This section determines, by PET-OMat-S calculations in UPET 0.3.1, the biaxial strain in the (100) plane that brings the mean nearest-neighbour distance of RuSb2 (Pnnm) to 2.6716 Å with a tolerance of 0.0020 Å. The set of permitted settings is limited to -1.5, -0.75, 0, +0.75 and +1.5 %, and any run must use one of these.

The first run, at 0 %, gives 2.6539 Å.

It is known that stretching a crystal usually moves its atoms apart. With the present value too low, the search therefore moves to +1.5 %, which returns 2.6730 Å.

This falls within tolerance, so the search is complete after two runs.

Interpolation between the results puts the setting for exactly 2.6716 Å at approximately +1.390 %.